Ti2O (CdI2 type): matching a target mean nearest-neighbour distance by varying the thickness of a film with (10-10) faces

The task was to set the thickness of a film with (10-10) faces so that Ti2O (CdI2 type) had a mean nearest-neighbour distance of 2.0998 Å, within 0.0020 Å. Calculations with r2SCAN in the unnamed code answered it. We could run the calculations at 7.7, 10.3, 12.9 and 15.5 Å and at no other settings.

The search began at 12.9 Å, which gave 2.0903 Å.

This was too low. With one run only, the direction was unknown. A run at 10.3 Å gave 2.0798 Å.

The last step went the wrong way. We crossed to the other side, to 15.5 Å. It gave 2.0986 Å.

That met the tolerance. The search was over after three runs.